Calculations with LDA in ABINIT were used to find the biaxial strain in the (010) plane that brought the band gap of PbO (Pmn2_1) to 1.635 eV, within 0.004 eV. Structures used here came from an earlier relaxation with rev-vdW-DF2. Settings available for the runs: -1.6, -0.8, 0, +0.8 and +1.6 %. Nothing in between could be run.

The series began at 0 %, with a result of 1.627 eV.

Since the value was too low and one run gave no direction, the next run was placed at -0.8 %. Result: 1.584 eV.

Since the last step had gone the wrong way, a run on the other side, at +1.6 %, was made next. It gave 1.663 eV.

From a straight line through the last two points, the target lay at about +0.75 %. At +0.8 %, the nearest available setting, the result was 1.648 eV.

Between the neighbouring settings 0 % and +0.8 % the result crossed the target, 1.635 eV, but neither run landed within the tolerance. Best result: 0 %, giving 1.627 eV. A straight-line estimate placed the target near +0.30 %.